### Single layers: search for a given ionisation energy

Goal: find among 12 single layers a crystal whose ionisation energy is 5.677 eV, within 0.100 eV. Each candidate was calculated separately with LAK in VASP. Before these calculations, all structures had already been relaxed with PBEsol. Each candidate's band gap had been calculated earlier. These values are given below.

| candidate | band gap (eV) |
|---|---|
| GeTe | 0.444 |
| InBiBr6 | 3.635 |
| ZrSnS4 | 0.901 |
| BiSbBr6 | 3.019 |
| W3MoS8 | 2.043 |
| WMo2Te6 | 1.310 |
| BiSbI6 | 2.659 |
| HfSnS4 | 1.001 |
| GeSnSe4 | 0.724 |
| GaIn5Te5Se | 1.734 |
| BiSbCl6 | 3.355 |
| HgBiSeS2 | 1.065 |

For single layers, earlier results indicated that the ionisation energy is mostly higher where the band gap is larger. The choice was guided by this.

First calculated was HgBiSeS2, with an ionisation energy of 5.177 eV. Since the result was too low, we chose GaIn5Te5Se, with a larger band gap (1.734 eV). Its result was 5.672 eV. This was the crystal we were looking for, so the search ended after two runs.